A search was made among 8 crystals that contain titanium for a density of states near the Fermi level of 0.58 states/eV per atom, within 0.01 states/eV per atom, with each candidate calculated in turn using r2SCAN+SOC in the unnamed code.

For all candidates, the mean atomic mass was available beforehand. The values are listed below.

```
candidate,mean atomic mass (u)
TiTaSi4 (F222),57
Ti4ZnPbN2 (P-6m2),62
TiNbSi4 (F222),42
TiMoSi4 (F222),43
Sc2TiN3 (P-3m1),30
TiWSi4 (F222),57
Ti2Mo (I4/mmm),64
TiPd2Sn (Heusler),95
```

In earlier results for crystals that contain titanium, crystals whose mean atomic mass was higher mostly also had a higher density of states near the Fermi level. Candidates were chosen with this in mind.

1. The search began with TiWSi4, which gave a density of states near the Fermi level of 0.28 states/eV per atom.
2. As the value fell short of the target, the next candidate was Ti2Mo, whose mean atomic mass was higher at 64 u. The result was 1.53 states/eV per atom.
3. As the value exceeded the target, the next candidate was Ti4ZnPbN2, whose mean atomic mass was lower at 62 u. The result was 0.58 states/eV per atom.

With this result the search was complete, as the crystal met the target.